## Finding the biaxial strain in the (0001) plane that gives TiCo6Mo (P-6m2) a wanted density of states near the Fermi level

Question: at what biaxial strain in the (0001) plane is the density of states near the Fermi level of TiCo6Mo (P-6m2) equal to 0.893 states/eV per atom, within 0.006 states/eV per atom? Method: r2SCAN calculations with VASP. Keep in mind that runs can be done at -2.4, -1.2, 0, +1.2 and +2.4 % and nowhere in between.

The search begins at -1.2 %, which gives 0.791 states/eV per atom. The result lies below the target. A second run at +1.2 % shows which way to go: it gives 0.851 states/eV per atom. Draw a straight line through the last two results: it hits the target near +2.9 %. The nearest setting we can use is +2.4 %, and it gives 0.893 states/eV per atom. That is close enough to the target of 0.893 states/eV per atom, and we are done after three runs.